Our aim is a minimum direct gap of 3.25 eV for InP (zinc blende), within 0.05 eV, by choosing the thickness of a film with (110) faces. We find the right setting through PBE0@PBE calculations done with GPAW 26.7.0. The crystal structures used here had been relaxed beforehand with PBE. Keep in mind that runs are possible at 4.2, 8.4, 12.6 and 16.9 Å and at no other settings.

At 8.4 Å, the first calculation yields 2.50 eV. That lies below the target. To see which direction helps, we add a run at 16.9 Å, and obtain 2.13 eV. That step moved us away from the target. The next run is therefore at 4.2 Å, on the other side, and gives 3.22 eV. That lies close enough to the target of 3.25 eV, and the search is complete after three runs.